Task: find the shear strain between [110] and [001] at which the maximum zone-centre phonon frequency without LO shift of CoSi2 (fluorite) reaches 365.7 cm⁻¹, within 0.9 cm⁻¹. Each trial is an LDA calculation in CP2K. You may choose from 0, +2.25, +4.5 and +6.75 %, and no other settings are possible.

The first run, at 0 %, gives 347.7 cm⁻¹. Since the starting setting was an extreme one and its result came out too low, the search can only move in one direction. Trying +4.5 % gives 360.5 cm⁻¹.

Drawing a straight line through the last two results gives an estimate of about +6.3 %. We run at +6.75 %, the nearest available setting, and get 366.2 cm⁻¹. The target of 365.7 cm⁻¹ is now met within the tolerance, and the search is complete.